## Search over biaxial strain in the (010) plane for a set volume per atom in AlGa3P4 (Cm)

Question: which biaxial strain in the (010) plane brings the volume per atom of AlGa3P4 (Cm) to 20.51 Å³, within 0.06 Å³? Method: PBEsol in VASP. Only -2, -1, 0, +1 and +2 % can be used as settings.

The search starts at 0 %. The result there is 20.18 Å³.

The last result was too low. The choice of the next setting follows from the fact that stretching a crystal usually gives it more volume. That setting is +2 %. It yields 20.78 Å³.

A linear estimate from the last two runs puts the target near +1.1 %. The run is made at +1 %, the closest available setting. The result is 20.48 Å³.

This lies close enough to the target of 20.51 Å³. The search stops after three runs.

The following table collects the runs discussed above, from first to last.

```
strain (%)  volume per atom (Å³)
0                          20.18
2                          20.78
1                          20.48
```